At which biaxial strain in the (001) plane does the density of Sr3Hf2O7 (I4/mmm) come to 6.725 g/cm³, within 0.020 g/cm³? Calculations with r2SCAN in the unnamed code are used to answer this. Only the settings -1.6, -0.8, 0, +0.8 and +1.6 % were available for the runs.

The search begins at 0 %, with a result of 6.891 g/cm³. With the value too high, the choice of the next setting follows from the fact that stretching a crystal usually lowers its density. It is +0.8 %, with a result of 6.812 g/cm³. According to a straight line through the two latest runs, the target should be met near +1.68 %. The nearest setting, +1.6 %, gives 6.734 g/cm³. This is within the tolerance, and the search ends after three runs.